The task is to pick, from 10 crystals that contain antimony, a crystal whose maximum atomic spin moment is 2.21 μB, within 0.06 μB. The maximum atomic spin moment is computed with PBE in GPAW, one candidate after another.

For each candidate we already have the density of states near the Fermi level from earlier calculations:

```
candidate      structure  DOS within 0.2 eV of the Fermi level (states/eV per atom)
FeRh2Sb           I4/mmm                                                       0.72
Mn2InNi4Sb          R-3m                                                       0.65
MnFeSb2O6             R3                                                       0.26
NbMnSb2            P-3m1                                                       0.63
Fe2BSb              P2_1                                                       0.66
Fe2CuAuSb2         P-4m2                                                       0.82
MnIrSb      half-Heusler                                                       0.51
TiFeSb      half-Heusler                                                       0.94
MnCrSb2            P-3m1                                                       0.57
CrSb2             I4/mcm                                                       0.54
```

For crystals that contain antimony, earlier results show that those with a higher density of states near the Fermi level mostly have a smaller maximum atomic spin moment. That helps decide which candidate to try next.

For the first calculation I took Fe2BSb. The result is 2.30 μB.

Too high, so the next choice is FeRh2Sb, whose density of states near the Fermi level is higher at 0.72 states/eV per atom. The result is 2.85 μB.

FeRh2Sb does not follow the rule of thumb: its result is further from the target. So other factors besides the density of states near the Fermi level play a role. Since the result is too high, I moved to a crystal with a higher density of states near the Fermi level, namely Fe2CuAuSb2 (0.82 states/eV per atom), which gives 2.19 μB.

So this is the one, and the search ends after three runs.